The aim is to find the strain along [1-100] under uniaxial stress that brings the volume per atom of SnSe2 (CdI2 type) to 24.753 Å³, within 0.004 Å³. Each run is an LDA calculation in CP2K 2026.2. For reference, the available settings are 0, +0.5, +1 and +1.5 %, and no others.

We begin at +1.5 %, which gives 24.776 Å³.

A value that is too high calls for a change of setting, and stretching a crystal usually gives it more volume. The next choice is +1 %, with a result of 24.751 Å³.

This lies within the tolerance, so the search ends after two runs.

For reference, interpolating the results gives about +1.040 % as the setting for exactly 24.753 Å³.